## Finding the strain along [100] under uniaxial stress that gives Al2NiRu (Cmmm) a chosen mean nearest-neighbour distance

At which strain along [100] under uniaxial stress does the mean nearest-neighbour distance of Al2NiRu (Cmmm) come to 2.5116 Å, within 0.0005 Å? I answered this with calculations using PBEsol in VASP. Only 0, +1, +2 and +3 % can be used as settings.

At 0 %, the first calculation yields 2.5057 Å. The value so far is too low. Since stretching a crystal usually moves its atoms apart, I moved to +1 %, which gave 2.5087 Å. A straight line through the last two runs reaches the target at about +2.0 %. The nearest available setting is +2 %, which gives 2.5119 Å. The value is within the tolerance, so the search was complete after three runs.